Calculations with LDA in Quantum ESPRESSO 7.5 are used to find the biaxial strain in the (100) plane at which the volume per atom of MgGeN2 (Pna2_1) comes to 11.481 Å³, within 0.020 Å³. For this question the available settings are 0, +1, +2 and +3 %. No other values can be computed.

The result of the first run, at +3 %, is 11.925 Å³.

Here the value is too high, and stretching a crystal usually gives it more volume. This points to +1 % as the next setting, which yields 11.631 Å³.

Drawing a straight line through the two latest points puts the target at roughly 0.0 %. At 0 %, the nearest available setting, the result is 11.488 Å³.

This is close enough to the target to fall within the tolerance, and the search finishes with three runs.